Problem: among 13 crystals that contain titanium, find one with a transverse speed of sound within 0.1 km/s of 7.7 km/s. Method: PBEsol, in the unnamed plane-wave code, calculating one candidate after another. Before the search, we gather the volume per atom of each candidate from earlier calculations into a table.

| candidate | volume per atom (Å³) |
|---|---|
| Ti3GeN4O2 (P1) | 15.817 |
| Li2TiAl (Heusler) | 14.468 |
| TiWSiC (Pmm2) | 13.000 |
| TiV2C (Cmcm) | 11.201 |
| Cs4TiGeCl12 (R-3m) | 29.510 |
| TiMo3N4 (P-6m2) | 9.711 |
| TiO2 (C2/c) | 16.356 |
| HfTi2WSi4 (Pmm2) | 15.291 |
| TiB2 (P6/mmm) | 8.371 |
| TiNbCN (P4mm) | 10.231 |
| TiAlCoRh (P4mm) | 12.960 |
| TiCrO3 (R3c) | 9.685 |
| Ti2V2Si4As3P (I4mm) | 14.402 |

Among crystals that contain titanium, a larger volume per atom mostly goes with a lower transverse speed of sound, according to earlier results. This helps us choose the next candidate. Starting with Ti3GeN4O2, we find a transverse speed of sound of 3.1 km/s. The value falls short, which points to a crystal with a smaller volume per atom. For TiB2 (volume per atom 8.371 Å³) the calculation yields 7.7 km/s. Since this crystal meets the target, the search is finished after two runs.